### Matching a target film height in BiSbTe3 (single layer) by varying the biaxial strain in its plane

For BiSbTe3 (single layer), a film height of 7.146 Å is wanted, within 0.030 Å. The biaxial strain in its plane that gives it is found from PET-OMAD-S calculations in UPET 0.3.1. No settings other than -3, -1.5, 0, +1.5 and +3 % can be used for the runs.

The search is started at +1.5 %. The result is 7.273 Å. This result is too high. To find the direction, a second run is needed. At 0 %, it gives 7.402 Å. A straight line through the last two results points to about +3.0 %. The closest available setting, +3 %, gives 7.146 Å. The target of 7.146 Å is therefore reached within the tolerance. The search stops here.